Which of 14 crystals of space group F-43m has a density of 8.874 g/cm³, within 0.200 g/cm³? We calculate the density one candidate at a time with r2SCAN+rVV10 in VASP.

Each candidate's mean atomic mass, already known, appears in the table below.

| candidate | mean atomic mass (u) |
|---|---|
| CuAgPdSn | 99.14 |
| HfInIrRu | 146.65 |
| ZrNi4Cu | 64.92 |
| InAuPdSn | 134.23 |
| LiYbRhSb | 101.17 |
| TiCu4Pt | 82.86 |
| TiCu4Ru | 67.19 |
| InCuAgPd | 98.16 |
| HfTiO4 | 48.39 |
| Li2GaAu | 70.14 |
| Ni2CuSn | 74.91 |
| InAuPdBi | 156.80 |
| LiScRhSb | 69.14 |
| ZrInNi4 | 73.47 |

Previous results for crystals of space group F-43m suggest that their density mostly rises with the mean atomic mass, being higher where the mean atomic mass is higher. This relation guided which candidates were tried.

For the first candidate, LiYbRhSb, the calculation gives 9.457 g/cm³.

With the result too high, the search moves to InCuAgPd, whose mean atomic mass of 98.16 u is lower, and obtains 10.273 g/cm³.

With InCuAgPd, the result moves away from the target despite the rule of thumb, so the mean atomic mass is not the only factor. The search goes on. To bring the result down, we choose a crystal with a lower mean atomic mass, TiCu4Pt at 82.86 u, which gives 10.941 g/cm³.

Against the rule of thumb, the step to TiCu4Pt moved the result away from the target. The mean atomic mass is therefore not all that matters, and we carry on. Since the result lies above the target, we turn to a crystal with a lower mean atomic mass, namely ZrNi4Cu (64.92 u), which yields 8.811 g/cm³.

The search thus ends with this crystal as the one that was sought.